Among 10 cadmium-doped crystals, we looked for a change in volume per atom of 0.8 % to within 0.1 %, calculating one candidate at a time with PBE in the unnamed code.

Values of distance to the site's neighbours for all candidates were available from earlier calculations:

| candidate | crystal structure | defect | mean distance to neighbours (Å) |
|---|---|---|---|
| Mn3PdTe4 | C2/m | Cd-doped, cell of 32 atoms | 3.008 |
| ScGaInSb3 | I4mm | Cd-doped, cell of 30 atoms | 3.014 |
| AlGa2In2Sb5 | R3m | Cd-doped, cell of 40 atoms | 2.812 |
| TlBiTe2 | R-3m | Cd-doped, cell of 28 atoms | 3.287 |
| AlGa5N6 | P3m1 | Cd-doped, cell of 48 atoms | 2.166 |
| Sc3InN4 | P4/mmm | Cd-doped, cell of 32 atoms | 2.366 |
| Cu8Ag3AuSn4 | Cm | Cd-doped, cell of 32 atoms | 2.928 |
| KZnF3 | cubic perovskite | Cd-doped, cell of 40 atoms | 2.213 |
| Sn4As3 | R-3m | Cd-doped, cell of 28 atoms | 2.824 |
| LuAl7Au3 | R-3c | Cd-doped, cell of 44 atoms | 2.702 |

For cadmium-doped crystals, earlier results indicated that the change in volume per atom is mostly smaller where the distance to the site's neighbours is larger. The choice was guided by this.

1. For Cd-doped AlGa2In2Sb5, the first candidate, the result was 0.6 %.
2. This was too low, so a crystal with a smaller distance to the site's neighbours came next: Cd-doped LuAl7Au3, whose distance to the site's neighbours is 2.702 Å. It gave 0.8 %.

This crystal met 0.8 %, which ended the search after two runs.